In this exercise we look for the biaxial strain in the (0001) plane at which ZrHf2Se5S (P3m1) has a mean nearest-neighbour distance of 2.6122 Å, within 0.0010 Å. The calculations are done with LDA in VASP. We are restricted to the settings -1.6, -0.8, 0, +0.8 and +1.6 %, and no other runs can be performed.

A first calculation at 0 % yields 2.6169 Å. So far the value is too high. Since stretching a crystal usually moves its atoms apart, the next setting should lie on the side that corrects this, and we therefore try −1.6 %, which gives 2.6069 Å. A straight line through the last two runs reaches the target at about −0.75 %. The nearest available setting is −0.8 %, and it gives 2.6121 Å. The result is within the tolerance of the target, so we stop here, having made three runs.